## Which pressure gives CsAu (CsCl type) the band gap I want

I wanted the pressure at which CsAu (CsCl type) has a band gap of 0.635 eV, to within 0.010 eV. To find it, I ran PBEsol in VASP. The only settings available for runs are 0, 1.5, 3 and 4.5 GPa.

The first run, at 0 GPa, gives 0.769 eV. Since the starting setting was already an extreme one and the result was too high, I could only move in one direction. The next run, with 3 GPa, gives 0.546 eV.

From a linear estimate over the last two runs, the target should be near 1.8 GPa. The nearest setting I can use is 1.5 GPa: 0.639 eV. That is close enough to 0.635 eV, so I ended the search here.